## Searching among crystals of space group Pmmm for a chosen maximum zone-centre phonon frequency without LO shift

A maximum zone-centre phonon frequency without LO shift of 754.38 cm⁻¹, within 20.00 cm⁻¹, is the target. The 13 candidates are crystals of space group Pmmm, and each is calculated individually with PET-MAD-S 1.6 in UPET.

For each candidate, the volume per atom is available from earlier calculations. The table that follows gives these values.

| candidate | volume per atom (Å³) |
|---|---|
| Y2Zn8InAg | 17.8 |
| CsKCa2Sb2 | 45.7 |
| CaLiAlP2 | 23.7 |
| TiPb3F10 | 13.5 |
| Y3ScGa2N6 | 12.8 |
| CsPbIBr2 | 44.7 |
| Zr3GeO8 | 12.0 |
| TaW2Mo | 16.3 |
| CsPbICl2 | 41.2 |
| ZrHf7Si8 | 17.7 |
| ZrTi2MoSi4 | 15.4 |
| YInB2N4 | 10.8 |
| Ta5AlC6 | 10.9 |

The choice of candidates rests on earlier results for crystals of space group Pmmm. In these, the maximum zone-centre phonon frequency without LO shift is mostly lower where the volume per atom is larger.

CsPbIBr2 is calculated first. The result is 136.00 cm⁻¹.

A result that is too low calls for a smaller volume per atom. The candidate Ta5AlC6 has 10.9 Å³. It yields 694.93 cm⁻¹.

Being below the target, this calls for a candidate with a smaller volume per atom. YInB2N4, at 10.8 Å³, gives 745.89 cm⁻¹.

The target was 754.38 cm⁻¹, and this result lies within the tolerance. This crystal is therefore the one that was sought.